We searched 11 films with (110) faces for one with an electron affinity of 0.976 eV, within 0.200 eV, calculating the electron affinity of each candidate in turn with r2SCAN in VASP. The geometries came from an earlier relaxation with LDA.

For each candidate, the band gap was available from previous calculations. These values are listed here.

| candidate | crystal structure | film | band gap (eV) |
|---|---|---|---|
| AlSb(110) | zinc blende | 19.5 Å | 0.835 |
| Ga2S3(110) | Imm2 | 13.7 Å | 2.815 |
| SrO(110) | rock salt | 3.6 Å | 2.228 |
| In5Sb3P2(110) | – | 11 Å, P at the surface | 0.609 |
| B5As2P3(110) | – | 8 Å, As at the surface | 0.654 |
| SiO2(110) | C222_1 | 4.3 Å | 6.400 |
| CsAg2Cl3(110) | – | 8 Å, Ag at the surface | 1.200 |
| Si6SbN5O3(110) | – | 14 Å, Sb at the surface | 0.839 |
| InSb(110) | zinc blende | 13.7 Å | 0.895 |
| TiO2(110) | P4_2/mnm | 9.7 Å | 1.787 |
| CaO(110) | rock salt | 13.3 Å | 2.687 |

The choice of the next candidate followed earlier results for films with (110) faces, in which a larger band gap was mostly accompanied by a smaller electron affinity. First, B5As2P3(110) was calculated, giving an electron affinity of 4.754 eV. Since the value was too high, the next candidate had a larger band gap. This was CaO(110), with a band gap of 2.687 eV, and it gave 1.050 eV. This was the crystal in question, found after two runs.